At which strain along [001] under uniaxial stress does the uniaxial stress of Pd3Bi2Se2 (C2/m) reach 0.25 GPa, within 0.05 GPa? PET-MAD-S 1.6 calculations in UPET 0.3.1 answer this. The entries for this crystal cover -1.5, -0.75, +0.75 and +1.5 % and no other settings.

A first calculation at −1.5 % yields −0.52 GPa.

The last result is too low. As more stretching needs more tensile stress, the next candidate is +0.75 %, whose run gives 0.27 GPa.

The result meets the target of 0.25 GPa within the tolerance. The search is complete.

The runs, interpolated, place exactly 0.25 GPa near +0.693 %.